## Biaxial strain in the (001) plane needed for a chosen volume per atom in KLaTi2O6 (P4/mmm)

Which biaxial strain in the (001) plane brings the volume per atom of KLaTi2O6 (P4/mmm) to 11.48 Å³? We accept results within 0.04 Å³. Each run is done with Quantum ESPRESSO at the LDA level. Runs can be done at -2.4, -1.2, 0, +1.2 and +2.4 % and nowhere else. Any answer has to come from one of these settings.

We start at +1.2 %. The result is 11.66 Å³.

The last result is too high. The relevant physics is that stretching a crystal usually gives it more volume. -1.2 % lies on the side this suggests. Its result is 11.29 Å³.

A straight line through the last two runs reaches the target at about 0.0 %. The nearest available setting is 0 %, which gives 11.47 Å³.

This value is close enough to the target of 11.48 Å³. The search took three runs.